At which strain along [100] under uniaxial stress does the band gap of Ga3InSe4 (Cm) come to 0.58 eV, within 0.01 eV? This is determined from PBE+D3(BJ) calculations carried out in GPAW. Runs can be performed at 0, +0.75, +1.5 and +2.25 % and at no other settings.

A first calculation at +0.75 % gives 0.64 eV.

The value exceeds the target. Since one run does not indicate the direction of change, a second calculation is made at +2.25 %. It gives 0.75 eV.

A linear estimate from the last two runs gives about -0.07 %. Since 0 % is the nearest available setting, it is used next, yielding 0.58 eV.

With this result inside the tolerance, the search ends.